Calculations with HSE06@PBE in GPAW are used to find the biaxial strain in the (100) plane at which B3P2N (Imm2) attains a band gap of 1.48 eV, to within 0.01 eV. Before these calculations, the structures had been relaxed using PBEsol. Runs can be carried out at 0, +1, +2 and +3 %, and at no other setting.

The opening run is made at +3 % and gives 1.35 eV.
The value from the first run, made at the end of the available range, is too low. The search accordingly moves to the settings that remain on one side, beginning with +2 %, which gives 1.39 eV.
A straight line through the last two runs reaches the target at about -0.3 %. The nearest available setting is 0 %, which gives 1.47 eV.
With the result inside the tolerance, the search is complete after three runs.

All runs described above appear in the table below, in the order of their execution.

```
strain (%)  band gap (eV)
3                    1.35
2                    1.39
0                    1.47
```